Finding the isotropic strain that gives MoSi2 (I4/mmm) the wanted shortest interatomic distance

To find out at which isotropic strain the shortest interatomic distance of MoSi2 (I4/mmm) equals 2.600 Å within 0.006 Å, a series of PBEsol runs was made in the unnamed plane-wave code. Runs exist for -3, -2.5, -2, -1.5, -0.5, 0, +1, +2, +2.5 and +3 % and for no other settings.

Starting at 0 %, we get 2.581 Å. So far the result is too low. We know that stretching the lattice lengthens the bonds, so the search moves to +3 %. That run gives 2.632 Å. Drawing a straight line through the last two results puts the target near +1.12 %. The nearest setting we can use is +1 %, with a result of 2.599 Å. It is within the tolerance, so the search is done after three runs.